For ZrMo2 (cubic Laves), we searched for the strain along [110] under uniaxial stress yielding a transverse strain of −0.52 % within 0.05 %, with each run calculated at the EAM level in LAMMPS 22 Jul 2025. Runs can be carried out only at -1.6, -0.8, +0.8 and +1.6 %, with no intermediate settings.

Starting at +0.8 %, we obtain −0.26 %. It is known that a crystal that is stretched in one direction usually shrinks across it. As the value reached so far is too high, the search moves to the side this points to, where +1.6 % gives −0.52 %. With this result inside the tolerance, the search stops, having taken two runs in total.